The aim is to find, among 11 crystals of four elements, one with a volume per atom of 14.753 Å³, to within 0.600 Å³. The volume per atom is calculated with PBEsol in VASP, one candidate at a time.

Listed below is the mean atomic mass of each candidate, known beforehand.

| candidate | mean atomic mass (u) |
|---|---|
| ZrV2MoSi4 (Pmm2) | 50 |
| BePbSeS (P3m1) | 82 |
| RbHSO4 (P2_1/c) | 26 |
| ZnHg5SeS5 (P2) | 109 |
| Hf2TaNbB8 (Pmmm) | 60 |
| GaB4P2N3 (R3m) | 22 |
| Ba3SrLi4P4 (C2/m) | 54 |
| ScAlGa2N4 (P-4m2) | 33 |
| La2NiP2Se (P-6m2) | 80 |
| MgZn6HgS8 (P3m1) | 55 |
| LiZnPO4 (Pnma) | 24 |

Among crystals of four elements, a higher mean atomic mass has mostly gone with a larger volume per atom in earlier results. The choice follows this. The search starts with GaB4P2N3, which gives 9.295 Å³. Too low, so the search moves to a higher mean atomic mass and takes ZrV2MoSi4, with 50 u. The result is 14.492 Å³. The result is close enough to the target, and the search among crystals stops here.